The task is to find the pressure at which HfTaNb2N4 (P2/m) has a lattice parameter b of 3.1280 Å, within 0.0020 Å. Each trial is a PBEsol calculation in SIESTA. It should be borne in mind that the computations are limited to 0, 2.5, 5, 7.5 and 10 GPa.

We begin at 2.5 GPa and obtain 3.1179 Å.

As the current value is too low and pressure usually shortens the lattice parameters, the search moves to 0 GPa. This gives 3.1267 Å. We are within the tolerance, so the search is complete.